Here the goal is a minimum direct gap of 1.1 eV for GaInS2 (R3m), within 0.1 eV, and the setting to vary is biaxial strain in the (0001) plane. All runs use LDA in GPAW. Structures came from an earlier relaxation with PBE+D3(BJ). Keep in mind that calculations could only be done for -2, -1, 0, +1 and +2 %.

First try: 0 %, which gives 0.7 eV.

Since the value is too low and a single point gives no direction, I tried +2 % next, which gives 0.4 eV.

A straight line through the last two runs reaches the target at about -2.7 %. The nearest available setting is -2 %, which gives 1.1 eV.

Close enough: the result is within tolerance, and three runs were needed in total.